I looked for the pressure at which the minimum direct gap of CaO (rock salt) reaches 3.80 eV, within 0.01 eV, by calculating it with PBEsol in Quantum ESPRESSO. Only 0, 4, 8, 12 and 16 GPa can be used as settings.

I started at 0 GPa, which gives 3.92 eV. First run: an extreme setting, and the value is too high. There is nothing further out in that direction, so the search moves the other way. 8 GPa gives 3.86 eV.

A linear estimate from the last two points gives about 16.0 GPa, so I chose the nearest available setting, 16 GPa. This yields 3.79 eV. That is close enough to the target of 3.80 eV, and no further runs were needed.